For TaPtS4 (P2/m), what pressure gives a density of 7.57 g/cm³ within 0.01 g/cm³? Calculations with PBE+D3(BJ), done in VASP, will tell us. The calculations can only be run at the following settings: 0, 0.5, 1 and 1.5 GPa.

Our first calculation is at 0 GPa. The result is 7.31 g/cm³. The result so far is too low. Since pressure raises the density, the next setting should lie on the side that corrects this, so we ran 0.5 GPa, which gave 7.40 g/cm³.

From a linear estimate based on the last two runs, about 1.44 GPa should reach the target. The closest setting available is 1.5 GPa, giving 7.57 g/cm³. At 1.5 GPa we get 7.57 g/cm³, close enough to 7.57 g/cm³, so the search ends after three runs.